Finding the pressure that gives Na2TaNbO6 (Pmm2) a target lattice parameter a

The task is to find the pressure at which Na2TaNbO6 (Pmm2) has a lattice parameter a of 3.864 Å, within 0.003 Å. Calculations with PBEsol in VASP 6.6.1 provide the answer. You can run the calculation only at 0, 3, 6, 9 and 12 GPa.

A first calculation at 0 GPa gives 3.933 Å. So far the result is too high. We know that pressure usually shortens the lattice parameters. This tells us which side to search, and the next run uses 6 GPa, which gives 3.899 Å. The last two runs, joined by a straight line, suggest about 12.2 GPa. The closest available choice is 12 GPa, and it yields 3.866 Å. The value is within the tolerance, and the search ends after three runs.